For Zr2HfTiO8 (I-4), the biaxial strain in the (110) plane is sought at which the volume per atom equals 11.30 Å³ within 0.01 Å³. The search uses PBE as implemented in VASP 6.6.1. Calculations can be run only at the following settings: 0, +0.5, +1 and +1.5 %.

The search begins at 0 %, where the value is 11.24 Å³. It is known that stretching a crystal usually gives it more volume. With the present value too low, the search therefore moves to +0.5 %, which returns 11.27 Å³. The last two points, joined by a straight line, meet the target at around +1.00 %. Taking the nearest available setting, +1 %, the result is 11.30 Å³. This is within tolerance of the target, so the search ends here.

For reference, the runs are summarised below in the sequence in which they were made.

```
strain (%),volume per atom (Å³)
0,11.24
0.5,11.27
1,11.30
```